Here 15 crystals that contain magnesium are searched for a mean nearest-neighbour distance of 2.6584 Å, within 0.0400 Å, with one candidate at a time calculated by LDA in Quantum ESPRESSO. The following table gives the known mean atomic mass of each candidate.

| candidate | mean atomic mass (u) |
|---|---|
| KMgP (P4/nmm) | 31 |
| MgGa2O4 (spinel) | 33 |
| MgCdSe2 (P3m1) | 74 |
| MgZnSe2 (P3m1) | 62 |
| MgCd3Se4 (P-43m) | 85 |
| Rb2MgZnH6 (Fm-3m) | 27 |
| Mg4CdCuO6 (P2/m) | 31 |
| MgPdSb (half-Heusler) | 84 |
| MgO (zinc blende) | 20 |
| MgSnO3 (R-3) | 38 |
| MgZrO3 (Amm2) | 33 |
| Mg4Te3Se (P3m1) | 70 |
| MgSO4 (Cmcm) | 20 |
| MgHgSe2 (P3m1) | 96 |
| CaMg2Sb2 (P-3m1) | 66 |

Earlier results for crystals that contain magnesium show that those with a higher mean atomic mass mostly have a larger mean nearest-neighbour distance, which guides the choice among these candidates.

1. The search starts with Mg4CdCuO6, which gives 2.0419 Å.
2. Next, because the value is too low, comes Mg4Te3Se, whose mean atomic mass of 70 u is higher. Its result is 2.6715 Å.

The crystal thus meets the target within the tolerance, and the search ended.